### Point defects in crystals that contain nitrogen: a search on change in volume per atom

Question: which of 12 point defects in crystals that contain nitrogen has a change in volume per atom of 3.856 %, within 0.200 %? We calculate the change in volume per atom one candidate at a time, using PET-MAD-S 1.6+D3(BJ) in UPET.

Earlier calculations cover the distance to the site's neighbours of each candidate. The values are collected in this table.

```
candidate,crystal structure,defect,mean distance to neighbours (Å)
Al2InN3,Cmc2_1,"Zn-doped, cell of 24 atoms",2.01
Al2In2AsN3,Pm,16.7% O,1.82
Al3Ga4P3N4,Cm,12.5% C,1.96
Ge3N4,P6_3/m,12.5% O,1.89
Sc3In2N5,R-3m,20% S,2.64
SiGe5N8,Pm,12.5% O,1.87
HfIN,R-3m,"Zr-doped, cell of 24 atoms",2.18
Y3Al2GaIn2N8,Cm,"Ti-doped, cell of 32 atoms",2.16
Sc2Ga3InN6,Pm,"Sn-doped, cell of 24 atoms",2.19
Ta3NbN4,Cmm2,6.25% S,2.34
Ga3AlN4,Cm,16.7% Zn,1.98
Ga2In5N7,R3m,6.67% Ge,1.90
```

Earlier results for point defects in crystals that contain nitrogen show a trend. Those with a larger distance to the site's neighbours mostly have a larger change in volume per atom. We use this to guide the choice.

Candidate 1 is Zn-doped Al2InN3. It gives 1.354 %. The value falls short. Sn-doped Sc2Ga3InN6 has a larger distance to the site's neighbours, namely 2.19 Å. We calculate it and get 2.431 %. A straight line through the last two results puts the target at a distance to the site's neighbours of about 2.43 Å. Of the remaining candidates, Ta3NbN4 with 6.25% S comes nearest (2.34 Å). It gives 2.899 %. The result is below the target. The next candidate should have a larger distance to the site's neighbours. We take Sc3In2N5 with 20% S, whose distance to the site's neighbours is 2.64 Å, and get 11.264 %. Result: no match found. The search rule and the data so far put the distance to the site's neighbours of the wanted crystal between 2.34 Å and 2.64 Å. Every remaining candidate falls outside that range. Closest result: Ta3NbN4 with 6.25% S, 2.899 %.